Finding the biaxial strain in the (110) plane at which Al5CuWMo (P4/mmm) reaches a target density

Question: at which biaxial strain in the (110) plane does the density of Al5CuWMo (P4/mmm) reach 6.58 g/cm³, within 0.02 g/cm³? Calculations with SevenNet-l3i5 in SevenNet 0.13.0 answer it. Runs are possible only at -3, -1.5, 0, +1.5 and +3 %.

A run at 0 % opens the search with 6.71 g/cm³. Because stretching a crystal usually lowers its density, a value that is too high calls for a step toward +3 %. That run yields 6.45 g/cm³. The last two runs, joined by a straight line, point to about +1.5 %. The next run, at +1.5 %, the nearest available setting, gives 6.59 g/cm³. This meets the target of 6.58 g/cm³ within the tolerance, and the search stops.